Find the biaxial strain in the (001) plane that brings the volume per atom of ScAlO3 (C2/m) to 10.20 Å³ within 0.02 Å³. Calculations use rigid-ion Morse in LAMMPS 22 Jul 2025. The available settings are -1.5, -0.75, 0, +0.75 and +1.5 %. Runs cannot be performed anywhere else.

Run 1 at 0 %: 10.42 Å³.

So far the result is too high, and stretching a crystal usually gives it more volume. This points to -0.75 %, where we obtain 10.31 Å³.

A straight line through the last two runs reaches the target at about -1.50 %. The nearest available setting is -1.5 %, which gives 10.20 Å³.

This is within the tolerance of the target, so the search ends here.